Which of 11 crystals of space group Cm has a volume per atom of 17.422 Å³, within 0.300 Å³? The volume per atom is calculated with PBE+D3(BJ) in VASP, one candidate at a time. Below, each candidate is listed with its mean atomic mass, which is known beforehand.

| candidate | mean atomic mass (u) |
|---|---|
| Ga2InSe2S | 74.04 |
| ZrSnSe2S2 | 72.00 |
| TaW3S8 | 82.41 |
| W2Se3S | 106.11 |
| Ga2Sb4Te3Se6 | 98.87 |
| HfSnSeS3 | 78.73 |
| Mo2TeSeS2 | 77.10 |
| In4Bi2Te8Se | 131.80 |
| GaB3Sb2N2 | 46.71 |
| HfPt2TeSe2S3 | 105.60 |
| ReMoP2Cl2 | 69.17 |

In crystals of space group Cm, as earlier results show, the volume per atom is mostly larger where the mean atomic mass is higher. This points to which candidate to take. For the first candidate, Ga2Sb4Te3Se6, the calculation gives 26.145 Å³. The result is above the target. We therefore turn to a crystal with a lower mean atomic mass, namely GaB3Sb2N2 (46.71 u), and obtain 14.860 Å³. Too low. A higher mean atomic mass should help, so the next candidate is ReMoP2Cl2, with a mean atomic mass of 69.17 u. It gives 17.478 Å³. Its value matches the target of 17.422 Å³ within the tolerance, and the search stops after three runs.